**Finding the biaxial strain in the (001) plane that gives In2CdO4 (spinel) a target density**

You vary the biaxial strain in the (001) plane for In2CdO4 (spinel) until its density comes to 6.57 g/cm³ within 0.01 g/cm³. The calculations run in VASP with PBE. Only the settings 0, +0.8, +1.6 and +2.4 % are available for runs.

Run one uses 0 % and returns 6.64 g/cm³. So far the result is too high. We know that stretching a crystal usually lowers its density. This tells us which side to search, and the next run uses +0.8 %, which gives 6.60 g/cm³. A straight line through the two latest points meets the target at roughly +1.40 %. At +1.6 %, the nearest setting, the result is 6.57 g/cm³. The value is within the tolerance, and the search ends after three runs.